**Setting the mean nearest-neighbour distance of GaB5As3P3 (P3m1) by variation of strain along [0001] under uniaxial stress**

The aim was to find the strain along [0001] under uniaxial stress at which the mean nearest-neighbour distance of GaB5As3P3 (P3m1) reached 2.049 Å, within 0.001 Å. This was determined by calculations with PET-OMAD-S in UPET. Only the settings 0, +0.5, +1 and +1.5 % were accessible to the calculations.

The initial setting was 0 %, for which 2.040 Å was obtained. The current value was too low, and because stretching a crystal usually moves its atoms apart, the search turned to the side this implied. At +1 % the result was 2.046 Å. A straight line through the last two results reached the target at about +1.50 %. The nearest available setting was +1.5 %, which gave 2.049 Å. As this was within the tolerance, the search stopped at that point.